### Finding the pressure that gives CdCoB2 (Amm2) a target density

This search looks for the pressure at which CdCoB2 (Amm2) reaches a density of 7.69 g/cm³, within 0.02 g/cm³. I ran the calculations with PET-MAD-S 1.6 in UPET. Only the settings 0, 2.5, 5 and 7.5 GPa are open to me for calculations.

At 0 GPa, the first result was 7.40 g/cm³.

The last value was too low. Because pressure raises the density, I chose 5 GPa for the next run, and it gave 7.68 g/cm³. The result lies within the tolerance of the target, so no further runs are needed.